### Finding the share of Te replaced by Se at which Sn3Te2S2 (P-1) reaches a target mean nearest-neighbour distance

The question addressed here is which share of Te replaced by Se brings the mean nearest-neighbour distance of Sn3Te2S2 (P-1) to 2.754 Å, to within 0.002 Å, and it is answered by a series of PBEsol calculations with VASP 6.6.1. Only the settings 0, 25, 50, 75 and 100 % are admissible in the runs, which means that the search proceeds over these values alone.

The search opens with a run at 100 %, which gives 2.718 Å.

The extreme setting used in the first run produced a value that was too low, which leaves only one side of the range open. The run with 75 % follows and gives 2.727 Å.

The change moved the value toward the target without reaching it. The next run is therefore made further on, at 50 %, and yields 2.739 Å.

From a straight line through the last two points, the target should lie at about 19 %. The closest setting that can be used is 25 %, which yields 2.754 Å.

That is close enough to the target, so the search stops at this point, having taken four runs.